The question is: what share of Ti replaced by Sn brings the density of TiO2 (P6_222) to 3.15 g/cm³, to within 0.07 g/cm³? The calculations use SevenNet-l3i5 in SevenNet 0.13.0. Only the following settings can be used in a run: 0, 33.3, 66.7 and 100 %.

The first setting tried is 100 %, which gives 3.53 g/cm³.

The result of the first run, made at the edge of the range of settings, was above the target. This leaves settings on one side only. Of these, 33.3 % is run next, with the result 2.65 g/cm³.

A linear estimate from the last two runs puts the target near 71 %. We use the closest available setting, 66.7 %. It gives 3.11 g/cm³.

This lies within the tolerance around the target, and the search is complete after three runs.